This search looks for the biaxial strain in the (11-20) plane that gives MoSe2 (P6_3/mmc) a strain normal to the plane of 0.44 %, with a tolerance of 0.09 %. All runs use MACE-MPA-0+D3(BJ) in MACE 0.3.16. Runs are available only at -3, -1.5, +1.5 and +3 %.

At +1.5 %, the first result is -0.38 %. It is known that a crystal that is stretched in a plane usually gets thinner across it. The value so far being too low, -3 % was chosen next and gave 1.12 %.

A straight line through the last two runs reaches the target at about -1.0 %. The nearest available setting, -1.5 %, gives 0.49 %. The value is close enough to the target, so no further run is needed. The search took three runs.